## HfTiCuBi3 (Pmm2): determination of the shear strain between [001] and [100] that yields a target mean nearest-neighbour distance

The shear strain between [001] and [100] at which the mean nearest-neighbour distance of HfTiCuBi3 (Pmm2) equals 2.8682 Å within 0.0010 Å is sought. Calculations are carried out with PET-OMAD-S in UPET 0.3.1. Runs are restricted to the settings 0, +2.25, +4.5 and +6.75 %.

At 0 %, a value of 2.8880 Å is obtained in the first run.

Because the first run was placed at the end of the available range and its value was too high, the search is restricted to the settings on one side. The next run uses +4.5 %, and 2.8687 Å is obtained. The search therefore ends, the target of 2.8682 Å having been reached within the tolerance after two runs.